Finding the biaxial strain in the (100) plane that gives AgInTe2 (I-42d) a set mean nearest-neighbour distance

Task: find the biaxial strain in the (100) plane at which the mean nearest-neighbour distance of AgInTe2 (I-42d) reaches 2.7932 Å within 0.0007 Å, using r2SCAN calculations in the unnamed code. The available settings are -2.4, -1.6, -0.8 and 0 %, and no others.

Start at 0 %, which gives 2.8026 Å. Stretching a crystal usually moves its atoms apart. With the value too high, the search moves to -1.6 %, which gives 2.7934 Å. This matches 2.7932 Å within the tolerance. The search ends after two runs.